The task is to find the biaxial strain in the (001) plane for which the in-plane stress of BaSn2PbO6 (P4/mmm) equals 4.467 GPa, allowing 0.500 GPa. Runs are done with PBE in VASP. We are restricted to -1.6, -0.8, +0.8 and +1.6 %. Any other setting cannot be run.

Run 1, at +0.8 %, gives 2.168 GPa. +1.6 % next, because the value is too low and more stretching needs more tensile stress. Result: 4.159 GPa. Inside the tolerance, so search finished. Total: two runs.